## Finding the strain along [100] under uniaxial stress that gives WO3 (P4/ncc) the density we want

So, for WO3 (P4/ncc): which strain along [100] under uniaxial stress brings its density to 6.647 g/cm³, to within 0.005 g/cm³? We'll work it out with SevenNet-l3i5, using SevenNet. The runs are limited to 0, +1.2, +2.4 and +3.6 %, with nothing in between.

The first run, at +2.4 %, gives 6.622 g/cm³.

We know that stretching a crystal usually lowers its density. With the current value too low, the sensible next step is +1.2 %, and that gives 6.649 g/cm³. This result meets the target within the tolerance, and with two runs made, we're finished.